### Matching a wanted density in HgS (P3_221) by changing the pressure

For HgS (P3_221), I look for the pressure at which the density comes to 8.365 g/cm³, within 0.030 g/cm³, using rev-vdW-DF2 in VASP 6.6.1. The available runs cover 0, 0.5, 1, 1.5 and 2 GPa, with nothing in between.

At 0 GPa, the first run comes out at 7.999 g/cm³. The value so far is too low. Since pressure raises the density, I move to 0.5 GPa, which gives 8.163 g/cm³. Going by a straight line through the last two points, the target lies at about 1.12 GPa. So I take 1 GPa, the nearest setting, which gives 8.304 g/cm³. The step helps but falls short, so 2 GPa is next. It gives 8.541 g/cm³. Since the runs at 1 GPa and 2 GPa bracket the target, I run 1.5 GPa in between and get 8.429 g/cm³. Although 8.365 g/cm³ falls between the results for the neighbouring settings 1 GPa and 1.5 GPa, neither of them comes within the tolerance, so the search ends without a match. Of the two, 1 GPa comes closest with 8.304 g/cm³, and interpolating linearly between them puts the target near 1.24 GPa.

For reference, this table collects every run from the text above, in the order in which I ran them.

```
pressure (GPa)  density (g/cm³)
0                         7.999
0.5                       8.163
1                         8.304
2                         8.541
1.5                       8.429
```